### Searching crystals of space group P3m1 for a wanted value of mean nearest-neighbour distance

The target was a mean nearest-neighbour distance of 2.612 Å, with a tolerance of 0.030 Å, and the candidates were 10 crystals of space group P3m1. Each run used optB86b-vdW in VASP and covered a single candidate. Before any runs were made, the mean atomic mass of every candidate was available, and the table listed it.

| candidate | mean atomic mass (u) |
|---|---|
| Nb2Cu3Ag | 80.72 |
| AlCu | 45.26 |
| AlAgS2 | 49.74 |
| ZrSeS | 67.42 |
| ZnPbTe2 | 131.94 |
| ZnPbSe2 | 107.63 |
| NbVC | 51.95 |
| AlAg | 67.43 |
| VSiC2 | 25.76 |
| ZnPbS2 | 84.17 |

For crystals of space group P3m1, earlier results indicated that a higher mean atomic mass mostly went with a larger mean nearest-neighbour distance. We used this to choose among the candidates. The first candidate was ZnPbTe2, whose mean nearest-neighbour distance came out as 2.772 Å. Being too high, the result led to the choice of ZnPbSe2, a crystal with a lower mean atomic mass of 107.63 u, which yielded 2.586 Å. This crystal fell within the tolerance, so the search was complete after two runs.